The minimum direct gap of MgGeO3 (R32) should come to 2.95 eV, within 0.02 eV. The biaxial strain in the (0001) plane that achieves this is sought with PBEsol in VASP 6.6.1. The available settings are -2.4, -1.2, 0, +1.2 and +2.4 %, and nothing in between can be run.

Run one: 0 %, giving 3.08 eV. Too high so far. With a single point the direction is unknown, so +2.4 % is tried next, giving 2.80 eV.

From the last two runs, a linear estimate gives roughly +1.1 %. +1.2 % is the nearest setting on offer, and it yields 2.96 eV. With 2.96 eV, the run at +1.2 % meets the target. This took three runs in all.